### Which thickness of a hydrogen-capped film with (110) faces gives SiGe (zinc blende) the wanted minimum direct gap

The task for SiGe (zinc blende) is to find the thickness of a hydrogen-capped film with (110) faces that brings its minimum direct gap to 2.24 eV, within 0.04 eV, using PBE0@PBE calculations in GPAW. Relaxation of the structures was done separately, with PBE, ahead of these runs. We can run at 4, 9.9, 15.9 and 21.8 Å, with nothing in between.

The search starts at 4 Å, which gives 3.61 eV. With the starting run at the edge of the range and its value too high, all remaining candidates lie on one side. Result for 15.9 Å: 2.22 eV. That is within tolerance, so the search stops here.